Zr4Se3S5 (single layer): setting the electron affinity by biaxial strain in its plane

The question is which biaxial strain in its plane brings the electron affinity of Zr4Se3S5 (single layer) to 5.129 eV, within 0.006 eV. Calculations with RPBE in GPAW answer it. Before these calculations, each structure was relaxed with PBEsol. The set of possible settings is limited to 0, +0.8, +1.6 and +3.2 %.

The search starts at +1.6 %. The result is 5.104 eV. The value is too low, and one run gives no direction. So the next run is at +0.8 %. It gives 5.133 eV. The result lies within the tolerance. No further runs are needed. An interpolation between the runs places an exact 5.129 eV at about +0.910 %.